# Choice of biaxial strain in the (111) plane for a target in-plane stress in Pd3Sn (Cu3Au type)

This entry determines, by PET-OMAD-S calculations in UPET, the biaxial strain in the (111) plane at which Pd3Sn (Cu3Au type) attains an in-plane stress of −10.8 GPa within 0.9 GPa. The available settings are limited to -3, -1.5, +1.5 and +3 %. No other settings can be run.

I start at +1.5 % and obtain 3.7 GPa. So far the result is too high. It is known that more stretching needs more tensile stress. This points me to −1.5 %, and that run gives −4.7 GPa. A linear estimate from the last two runs puts the target near −3.7 %. I run at −3 %, the closest available setting, and get −10.6 GPa. This is within the tolerance, so I stop here.